Question: at which share of P replaced by As does the transverse speed of sound of Al2In2SbP3 (Amm2) reach 2.45 km/s, within 0.02 km/s? Calculations with PBEsol in VASP 6.6.1 are used to answer it. Runs are available only at 0, 33.3, 66.7 and 100 %.

A first calculation at 0 % returns 2.82 km/s. Too high at the extreme setting means every candidate left lies on one side of it. The next run uses 33.3 % and returns 2.68 km/s. The next setting comes from a straight line through the last two runs, which hits the target at roughly 88 %. Nearest available is 100 %, with 2.46 km/s. This lies within tolerance of the target of 2.45 km/s, and the search ends after three runs.